The lattice parameter a of HfO2 (Pbca) should come to 5.1650 Å, within 0.0030 Å. Runs with PBEsol in VASP search for the share of Hf replaced by Zr that gives it. Settings are limited to 0, 25, 50, 87.5 and 100 %.

At 100 %, the first run gives 5.1942 Å.

Because the first run already sits at the end of the available range and its result is too high, the search continues on the one remaining side with 50 %, which yields 5.1656 Å. That is close enough to the target of 5.1650 Å, and the search stops after two runs.